At which strain along [010] under uniaxial stress does the uniaxial stress of CaBr2 (Pnnm) come to 0.159 GPa, within 0.020 GPa? Calculations with PBEsol in VASP answer this. Only the settings -1, -0.5, +0.5 and +1 % are available for this search.

The initial setting is -1 %, and the result is -0.158 GPa.

So far the result is too low, and more stretching needs more tensile stress. The next run therefore uses +0.5 % and yields 0.079 GPa.

The last two runs, joined by a straight line, point to about +1.01 %. The search takes +1 %, the nearest available, and obtains 0.161 GPa.

This lies within the tolerance, so the search stops here.